At what biaxial strain in the (100) plane does Hf4TiC5 (Immm) have a density of 11.39 g/cm³, within 0.03 g/cm³? MACE-MPA-0 runs in MACE 0.3.16 are used to find out. Runs are possible only at -1.6, -0.8, 0, +0.8 and +1.6 %.

At 0 %, the first result is 11.20 g/cm³. So far the result is too low, and stretching a crystal usually lowers its density. That points to -1.6 %, which gives 11.47 g/cm³. Drawing a straight line through the last two results puts the target at about -1.13 %. The run at -0.8 %, the nearest setting, gives 11.33 g/cm³. The search ends without a match. Between the neighbouring settings -1.6 % and -0.8 % the target of 11.39 g/cm³ is crossed, yet both results miss the tolerance. -0.8 % comes closest, at 11.33 g/cm³. Linear interpolation puts the target near -1.14 %.